Which of 11 crystals of two elements has a band gap of 0.60 eV, within 0.08 eV? We calculate the band gap for one candidate at a time, with RPBE in GPAW. All structures are first relaxed with r2SCAN. Only then do we compute the values.

For all candidates the mean atomic mass is known in advance. Here it is:

```
candidate     structure  mean atomic mass (u)
ScCd2       cubic Laves                 89.93
Sn3N4            P6_3/m                 58.88
Si11Sn             Pmm2                 35.64
GaAs           wurtzite                 72.32
Cu3Ir        Cu3Au type                 95.71
In2O3              R-3c                 55.53
Rb2Te      antifluorite                 99.51
Ta2O5              Cmmm                 63.13
CuIr             P4/mmm                127.88
GeSn        zinc blende                 95.67
Si3Bi5            Pm-3m                141.14
```

The choice follows a trend from earlier results for crystals of two elements: a higher mean atomic mass mostly comes with a smaller band gap.

We start with GeSn. The result is 0.00 eV. This is too low. So we pick a crystal with a lower mean atomic mass: Ta2O5, with 63.13 u. It gives 2.25 eV. Fit a straight line to the last two results. The target sits at a mean atomic mass of about 86.99 u. ScCd2, with 89.93 u, is the best match left and yields 0.00 eV. A straight line through the last two results puts the target at a mean atomic mass of about 82.78 u. GaAs comes nearest among those left, with 72.32 u. It gives 0.62 eV. This crystal meets the target. No further calculation is needed.